This entry searches for the strain along [001] under uniaxial stress at which the mean nearest-neighbour distance of Zr2HfWC4 (Cm) is 2.2442 Å, allowing 0.0004 Å. PET-OMAD-S calculations in UPET 0.3.1 supply the values. The calculations can be set up at -0.5, 0, +0.5 and +1 %, and at no other settings.

Starting at 0 %, the calculation gives 2.2415 Å. The value so far is too low. Since stretching a crystal usually moves its atoms apart, the next run moves to +0.5 %, which gives 2.2440 Å. That is close enough to the target of 2.2442 Å, and the search stops after two runs.